Among 12 crystals of three elements, I looked for one with a shear modulus of 95.87 GPa, give or take 4.00 GPa. Each candidate was calculated separately with MACE-MPA-0 in MACE 0.3.16.

These are the volume per atom values from earlier calculations, one per candidate:

| candidate | structure | volume per atom (Å³) |
|---|---|---|
| NbWSi2 | Pmc2_1 | 14.8 |
| NbReGe4 | C2/m | 15.6 |
| FeNi3B4 | Pm | 7.9 |
| W2TeO9 | Cmmm | 15.4 |
| Zn7HgS8 | P3m1 | 21.0 |
| ZrSi2O6 | C2/c | 13.3 |
| Al2RhRu | Heusler | 13.5 |
| VAlB4 | Pmmm | 8.1 |
| Nb2BO | R-3m | 11.8 |
| Ga3InSb4 | P3m1 | 31.3 |
| Si3Sn2C5 | Cm | 12.6 |
| V2Zn3Al3 | C222 | 14.2 |

For crystals of three elements, earlier results suggest that those with a larger volume per atom mostly have a lower shear modulus. That helps narrow down which candidate to try. The first candidate is FeNi3B4, and its shear modulus comes out at 112.76 GPa. Since the result is above the target, I picked a crystal with a larger volume per atom, Si3Sn2C5 with 12.6 Å³, and got 106.90 GPa. A straight line through the last two results puts the target at a volume per atom of about 21.4 Å³. Of the candidates left, Zn7HgS8 is closest (21.0 Å³), and it gives 28.53 GPa. From the last two results, a linear estimate gives a volume per atom of about 13.8 Å³. Of the remaining crystals, Al2RhRu is nearest with 13.5 Å³. Its result is 138.69 GPa. A straight-line fit to the last two points suggests a volume per atom of about 16.4 Å³. That makes NbReGe4 (15.6 Å³) the best remaining pick, and it comes out at 95.03 GPa. It's within the tolerance, so this is the one. Total: five runs.